# What biaxial strain in its plane gives Pt3Te2SeS3 (single layer) the film height we want?

At which biaxial strain in its plane does the film height of Pt3Te2SeS3 (single layer) reach 2.65 Å, give or take 0.01 Å? Calculations with PET-OMAD-S in UPET 0.3.1 can answer that. The possible settings are -1, 0, +1 and +2 %. Runs at other values are not an option.

The search opens at +1 %, with a result of 2.60 Å. It is too low so far, but one run alone cannot tell us which way to move. A second run at 0 % gives 2.65 Å. That is close enough, and the search ends.